# AlN (rock salt): finding the right biaxial strain in the (110) plane for a target volume per atom

Here's the question. At what biaxial strain in the (110) plane does the volume per atom of AlN (rock salt) reach 7.6 Å³, within 0.1 Å³? We answer it with r2SCAN calculations in VASP 6.6.1. The choices are -4.5, -3, -1.5 and 0 %. Those are the only settings we can run.

The first run is at 0 %, and it gives 8.2 Å³.

Our value is too high. Because stretching a crystal usually gives it more volume, the next step is -1.5 %. It gives 8.0 Å³.

Put a straight line through those two points. The target sits at roughly -4.5 %. We run -4.5 %, the nearest setting, and get 7.6 Å³.

That is close enough to 7.6 Å³. The search is done after three runs.